### On the strain along [100] under uniaxial stress required for a prescribed mean nearest-neighbour distance of TaFeO4 (I-4m2)

This study seeks the strain along [100] under uniaxial stress that brings the mean nearest-neighbour distance of TaFeO4 (I-4m2) to 1.9838 Å, within 0.0007 Å, by means of PET-OMat-S calculations with UPET 0.3.1. The set of settings at which runs were possible comprises -1.6, -0.8, 0, +0.8 and +1.6 % and no others.

A first calculation is made at 0 %, giving 1.9971 Å.

The current value is too high. As stretching a crystal usually moves its atoms apart, the appropriate next setting is -0.8 %, for which the calculation returned 1.9916 Å.

The straight line through the preceding two runs meets the target at roughly -1.93 %. At the nearest available setting, -1.6 %, the result is 1.9840 Å.

At -1.6 %, the result of 1.9840 Å satisfies the target of 1.9838 Å, concluding the search after three runs.

The following table summarises all runs in the order in which they were performed.

| strain (%) | mean nearest-neighbour distance (Å) |
|---|---|
| 0 | 1.9971 |
| -0.8 | 1.9916 |
| -1.6 | 1.9840 |